To determine which of 11 crystals of space group R-3 has a volume per atom of 28.75 Å³ (tolerance 0.30 Å³), successive rev-vdW-DF2 calculations were performed in VASP 6.6.1, one candidate at a time. The following table gives the known mean atomic mass of each candidate.

```
candidate  mean atomic mass (u)
ReCl6                     56.99
SiSbS3                    49.20
VCl3                      39.32
VBr3                      72.66
CrCl3                     39.59
CoI2O8                    40.07
GePTe3                    97.28
Se                        78.97
NiPSe3                    65.32
SnPS3                     49.17
MoSn2Te6                 122.11
```

Earlier data for crystals of space group R-3 suggest that the mean atomic mass and the volume per atom vary together: where the mean atomic mass is higher, the volume per atom is mostly larger as well. The choice of candidates followed this pattern. For the first candidate, NiPSe3, the calculation gave 20.91 Å³. Since the value was too low, MoSn2Te6 was calculated next, its mean atomic mass of 122.11 u being higher. The result was 29.81 Å³. To lower the value, a candidate with a lower mean atomic mass was selected. GePTe3, with 97.28 u, gave 28.74 Å³. This crystal thus satisfies the target of 28.75 Å³ and concludes the search.